For NbCrO4 (I-4m2), the goal is a volume per atom of 11.94 Å³ within 0.01 Å³, and r2SCAN calculations in VASP are used to find the biaxial strain in the (110) plane that achieves it. Only the settings -0.5, 0, +0.5 and +1 % were available for the calculations, and any answer must be drawn from them.

At 0 %, the initial run gives 11.99 Å³. The value so far was too high. Because stretching a crystal usually gives it more volume, the next run used −0.5 %, which gave 11.94 Å³. The result falls within the tolerance, which ends the search after two runs.